## Which of the crystals that contain indium has the wanted volume per atom

Below, 14 crystals that contain indium are examined one at a time until one has a volume per atom within 0.800 Å³ of 13.334 Å³. Each volume per atom is calculated with r2SCAN in VASP 6.6.1.

The following table lists the known mean atomic mass of each candidate.

```
candidate	mean atomic mass (u)
GaIn2B3Sb6 (P3m1)	89
Mg2InCuSe4 (Cm)	68
In2CuAuTe4 (I-4)	125
GaInS2 (I222)	62
InAlN2 (P2/m)	42
YAlInN3 (Imm2)	45
YIn2N3 (C2/c)	60
In3Tl5C6 (Pm)	103
InCl3 (R-3c)	55
Al2In4SbAs5 (Cm)	84
AlIn7Sb7As (Pm)	110
Sc4AlIn2N7 (I4mm)	38
InBP2 (P-3m1)	47
Al4In2WO12 (P1)	38
```

Earlier results for crystals that contain indium show that those with a higher mean atomic mass mostly have a larger volume per atom. This guides the choice of the next candidate.

Starting with In2CuAuTe4, we obtain 31.756 Å³.

The result lies above the target, so the search moves to a lower mean atomic mass. YIn2N3, at 60 u, gives 13.357 Å³.

So this is the crystal that was looked for, and no further candidates need to be checked.